Among 11 films that contain oxygen, we look for one with an electron affinity of 4.7 eV, within 0.1 eV, calculating each candidate separately with PBEsol+D3 in SIESTA. The structures used here come from an earlier relaxation with PBE.

For each candidate, the band gap is already available from earlier calculations.

```
candidate         crystal structure    film  band gap (eV)
Zn2CdO3(11-20)                 P3m1  10.1 Å          0.854
ZnO(10-10)                 wurtzite   8.5 Å          1.226
ZnCdO2(11-20)                   R3m   5.1 Å          1.167
Mg2SnO4(100)                   Pbam   5.2 Å          2.065
AlGaO3(11-20)                   R3c   7.4 Å          2.088
LaAlO3(100)                  I4/mcm  10.8 Å          3.663
MgZnO2(11-20)                   R3m   4.9 Å          2.087
Al2O3(001)                     C2/m  16.5 Å          2.712
Cd2SiO4(010)                   Pbam   4.9 Å          0.365
Mg2ZnCdO4(11-20)               P3m1   6.7 Å          1.627
GeSnO4(001)                  I4_1/a   5.5 Å          1.151
```

Within films that contain oxygen, those with a larger band gap have mostly shown a smaller electron affinity in earlier results, and this guides the search.

We start with Mg2ZnCdO4(11-20), which gives 3.9 eV.

This is too low, so a crystal with a smaller band gap is tried next: Zn2CdO3(11-20), whose band gap is 0.854 eV. It gives 4.9 eV.

A linear estimate from the last two results places the target near a band gap of 1.009 eV. The closest remaining candidate is GeSnO4(001) (1.151 eV), which yields 6.5 eV.

The rule of thumb did not hold for GeSnO4(001), whose result lies further from the target. The band gap alone does not decide the outcome, and the search continues. Since the value is too high, we turn to ZnO(10-10), with a larger band gap of 1.226 eV. The result is 4.7 eV.

This crystal meets the target within the tolerance, which ends the search after four runs.